Using PBEsol in SIESTA 5.4.2, we go through 10 films that contain platinum one by one, looking for a maximum atomic spin moment of 4.256 μB within 0.100 μB.

We already have the density of states near the Fermi level for all candidates from earlier calculations. Here they are:

```
candidate        crystal structure                    film  DOS within 0.2 eV of the Fermi level (states/eV per atom)
MnFeNiPt(11-20)                R3m                   8.0 Å                                                      1.065
FeNiPt2(110)                  Pmmm                   8.6 Å                                                      1.067
MnPtAs(110)           half-Heusler                   4.2 Å                                                      0.682
CoPt2Mo(110)                     –  8 Å, Mo at the surface                                                      0.990
FeNi2Pt(110)                  Pmmm                   4.2 Å                                                      1.019
Fe2Co2NiPt(010)               Amm2                   5.5 Å                                                      1.142
Ni2AuPt(110)                     –  8 Å, Au at the surface                                                      1.455
CoPt2Rh(010)                  C2/m                   4.0 Å                                                      1.627
Al4CoPtRu2(110)             P4/mmm                   4.2 Å                                                      1.065
NiPt(110)                        –  8 Å, Pt at the surface                                                      1.643
```

Past results for films that contain platinum point the way: a higher density of states near the Fermi level has mostly come with a smaller maximum atomic spin moment, and the choice follows from that.

1. Our first calculation is for Al4CoPtRu2(110) and gives 1.131 μB.
2. Too low a value calls for a lower density of states near the Fermi level. The candidate MnPtAs(110), with 0.682 states/eV per atom, is calculated next and gives 4.259 μB.

That fits the target of 4.256 μB, so this crystal is the answer.